This section finds the pressure at which ReO3 (ReO3 type) has a maximum zone-centre phonon frequency without LO shift of 744.3 cm⁻¹, within 7.0 cm⁻¹. The runs use PBE in CP2K 2026.2. The available runs are limited to 0, 5, 10 and 20 GPa.

A first run is made at 0 GPa. The result is 703.5 cm⁻¹.

Too low a result at the end of the range leaves only one direction open. The first run gave such a result. The next run therefore uses 5 GPa. It yields 739.9 cm⁻¹.

With this, the target is reached. Two runs were needed in total.